For TaAl3 (I4/mmm), we look for the pressure giving a lattice parameter c of 8.56 Å, accepting results within 0.01 Å. The calculations use PBE in ABINIT 10.8.3. The permitted settings are fixed at 0, 4, 8 and 16 GPa, and no other values can be requested.

At 4 GPa, the initial run yields 8.48 Å. Because pressure usually shortens the lattice parameters and the current value is too low, the workflow selects 0 GPa as the next setting. It returns 8.56 Å. With 8.56 Å at 0 GPa, the target of 8.56 Å is met and the search stops after two runs.